## Tuning the mean nearest-neighbour distance of AlIn5As6 (Cm) by strain along [100] under uniaxial stress

Which strain along [100] under uniaxial stress gives AlIn5As6 (Cm) a mean nearest-neighbour distance of 2.6231 Å, within 0.0020 Å? Runs with PBE in the unnamed plane-wave code settle it. The available settings are -3, -1.5, 0, +1.5 and +3 %, and no others.

We start at 0 % and obtain 2.6084 Å.

The value so far is too low. Since stretching a crystal usually moves its atoms apart, the next setting is +1.5 %, which gives 2.6157 Å.

A straight line through the last two runs reaches the target near +3.0 %. The nearest available setting is +3 %, which gives 2.6222 Å.

The result is close enough to 2.6231 Å, and the search ends here.